Adjustment of pressure to obtain a prescribed mean nearest-neighbour distance for La2O3 (P-3m1)

It is to be determined at which pressure the mean nearest-neighbour distance of La2O3 (P-3m1) reaches 2.418 Å, within 0.003 Å. This is answered by calculations with vdW-DF-C09 in SIESTA. No setting other than 0, 3, 6 and 9 GPa can be used in a run.

The initial setting is 0 GPa, for which the calculation gives 2.426 Å.

Because pressure usually brings the atoms closer together and the current value is too high, 3 GPa is chosen for the next run. It yields 2.412 Å. No setting meets the tolerance. The target of 2.418 Å lies between the results for the neighbouring settings 0 GPa and 3 GPa, but neither result is close enough. The closest is 3 GPa, with 2.412 Å. A straight line between the two results reaches the target at about 1.7 GPa.